### Locating a wanted Debye temperature among crystals that contain aluminium

This section searches 12 crystals that contain aluminium for one whose Debye temperature is 625.6 K, within 20.0 K. Each candidate is calculated in turn with PET-MAD-S 1.6 in UPET.

The table below gives the known mean atomic mass of each candidate.

```
candidate           mean atomic mass (u)
YAlN2 (P4/mmm)                     35.98
AlGaCu2Te4 (Pc)                    91.77
Y2AlIn5 (I4/mmm)                   97.36
ScAl2GaN4 (P-42m)                  28.08
GaAlP2 (P3m1)                      39.66
YScAlInN4 (Pm)                     41.46
ScAl2GaN4 (P4mm)                   28.08
AlBSbAs (Pmm2)                     58.62
TaAl6Cu (P4/mmm)                   50.80
Al2PN (Pmc2_1)                     24.74
Al2GaIn4As7 (C2)                   79.10
AlGa2SbAs2 (I-4m2)                 73.01
```

Since earlier results for crystals that contain aluminium show that those with a higher mean atomic mass mostly have a lower Debye temperature, the mean atomic mass of each candidate offered a guide to where its Debye temperature would lie.

Starting with TaAl6Cu, the calculation gives 417.4 K.

This is below the target, and ScAl2GaN4 (P-42m) is chosen next for its lower mean atomic mass of 28.08 u. It yields 690.9 K.

The last two results, joined by a straight line, point to a mean atomic mass of about 33.50 u. Running YAlN2 (35.98 u), the nearest remaining, gives 759.0 K.

The result for YAlN2 moved away from the target, against the rule of thumb, so the mean atomic mass is not all that counts. The search continues. With the value too high, a candidate with a higher mean atomic mass follows. YScAlInN4, whose mean atomic mass is 41.46 u, gives 634.8 K.

This is the crystal sought, since its result meets the target of 625.6 K.